We want the biaxial strain in the (010) plane at which KScSn2O6 (Pmm2) has a mean nearest-neighbour distance of 2.103 Å, to within 0.001 Å. The runs below use PET-OMat-S in UPET 0.3.1. Keep in mind that the calculations are available at -1.5, -0.75, 0, +0.75 and +1.5 % and at no other settings.

The first run, at -0.75 %, gives 2.093 Å. The current value is too low, and stretching a crystal usually moves its atoms apart. This points to 0 % as the next setting. The run gives 2.098 Å.

The last two runs suggest, by a straight line, a setting of about +0.75 %. At +0.75 %, the closest available, the result is 2.103 Å. That result is close enough to the target, and the search ends.

For reference, every run is collected in the following table in the order it was carried out.

| strain (%) | mean nearest-neighbour distance (Å) |
|---|---|
| -0.75 | 2.093 |
| 0 | 2.098 |
| 0.75 | 2.103 |